The question is which pressure brings the electron–phonon coupling constant of Zn (hcp) to 0.28, within 0.01. Calculations with PBEsol in the unnamed plane-wave code answer it. The set of possible settings is limited to 0, 5, 10, 15 and 20 GPa.

Starting at 20 GPa yields 0.22.

The first setting lay at the edge of the range. The resulting value was too low. The search could only continue in one direction. It continued with 15 GPa. The value there is 0.24.

A straight line through the last two runs reaches the target near 5.0 GPa. The nearest available setting is 5 GPa. It gives 0.32.

A straight line through the last two results points to roughly 10.0 GPa. The next run uses 10 GPa, the nearest setting. It yields 0.28.

This matches the target within the tolerance. The search ends here.